**The strain along [010] under uniaxial stress at which TaNi3 (Pmmn) has the wanted density**

Which strain along [010] under uniaxial stress puts the density of TaNi3 (Pmmn) at 12.065 g/cm³, within 0.010 g/cm³? Calculations with PET-OMat-S in UPET settle it. Runs are only available at -3.6, -2.4, -1.2 and 0 %.

At −2.4 % the result is 12.202 g/cm³.

So far the result is too high. Because stretching a crystal usually lowers its density, the setting moves to −1.2 %, which gives 12.133 g/cm³.

The last two runs, joined by a straight line, put the target near 0.0 %. The closest available, 0 %, gives 12.067 g/cm³.

That is close enough, so the search stops after three runs.